## ScAl2Ga3N6 (P3m1): pressure needed for a given band gap

The pressure is sought at which the band gap of ScAl2Ga3N6 (P3m1) comes to 2.535 eV, to within 0.010 eV. Runs use PBE with VASP 6.6.1. The entries for this crystal cover 0, 2, 4 and 8 GPa and no other settings.

A first calculation at 0 GPa yields 2.457 eV. Because the first run, at the end of the range, gave too low a value, all remaining candidates lie on one side. The next is 4 GPa, with a result of 2.609 eV.

A linear estimate through the last two points gives about 2.1 GPa, so the next run is at 2 GPa. It yields 2.535 eV. This is within the tolerance of the target, and the search ends after three runs.